### Which of the crystals that contain cobalt has the wanted density of states near the Fermi level?

The question here is which of 11 crystals that contain cobalt reaches a density of states near the Fermi level of 0.977 states/eV per atom, give or take 0.020 states/eV per atom. We calculated the density of states near the Fermi level one candidate at a time, using PBE+rVV10L in VASP 6.6.1.

Here is the mean atomic mass of each candidate, which is known before the search starts.

| candidate | mean atomic mass (u) |
|---|---|
| CoNiCuRu (F-43m) | 71 |
| CoSi2 (fluorite) | 38 |
| HfCoNiRu (F-43m) | 99 |
| Co6NiPt (P4/mmm) | 76 |
| TiCoNiRu (F-43m) | 67 |
| FeCo (CsCl type) | 57 |
| Ta2Co3Ru3 (Pmmm) | 105 |
| CoRu3 (Imm2) | 91 |
| Al3CoNi2 (P4/mmm) | 43 |
| TaCoNiRu (F-43m) | 100 |
| Li2MnCoP2 (P-4m2) | 32 |

Our choice was guided by earlier results for crystals that contain cobalt, where those with a higher mean atomic mass mostly also have a higher density of states near the Fermi level.

For CoSi2, our first candidate, we get a density of states near the Fermi level of 0.348 states/eV per atom. The value is below the target, so we picked HfCoNiRu, which has a higher mean atomic mass (99 u). Its result is 0.747 states/eV per atom. Since this is too low, the next candidate should have a higher mean atomic mass. We chose Ta2Co3Ru3 (105 u) and got 1.067 states/eV per atom. A straight line through the last two results puts the target at a mean atomic mass of about 103 u. Of the candidates left, TaCoNiRu comes nearest (100 u), and it gives 1.056 states/eV per atom. That is where we had to stop. Our results and the search rule point to a mean atomic mass somewhere between 99 u and 100 u, and none of the candidates left on the list sits in that range. TaCoNiRu came closest, with 1.056 states/eV per atom.